## Pressure as a control on the mean nearest-neighbour distance of ZnS (R3m)

I sought the pressure at which the mean nearest-neighbour distance of ZnS (R3m) comes to 2.238 Å with a tolerance of 0.005 Å, running PBE+D3(BJ) calculations in VASP at several settings. The available data are limited to the settings 0, 3, 6 and 12 GPa.

The run at 6 GPa, with which I began, gives 2.276 Å. It is known that pressure usually brings the atoms closer together. With the current value too high, this points me towards 12 GPa, where the result is 2.236 Å. This meets the target of 2.238 Å within the tolerance, which concludes the search. By interpolation, the setting that gives exactly 2.238 Å lies near 11.70 GPa.